To find where the density of states near the Fermi level of TaReMo2S8 (P2/m) comes to 0.47 states/eV per atom, within 0.01 states/eV per atom, we vary the pressure and calculate each setting with rev-vdW-DF2 in VASP 6.6.1. Only the settings 0, 1.5, 3 and 4.5 GPa are available for calculation.

We start at 0 GPa and obtain 0.55 states/eV per atom. No setting lies past the first one, and that first run gives a value that is too high. The search therefore turns to the remaining side and tries 1.5 GPa, which produces 0.52 states/eV per atom. A linear estimate from the last two results points to about 4.0 GPa. We run the closest setting, 4.5 GPa, and get 0.47 states/eV per atom. The value falls inside the tolerance around the target, which ends the search after three runs.

The table that follows brings the runs together in the order in which we performed them.

| pressure (GPa) | DOS within 0.4 eV of the Fermi level (states/eV per atom) |
|---|---|
| 0 | 0.55 |
| 1.5 | 0.52 |
| 4.5 | 0.47 |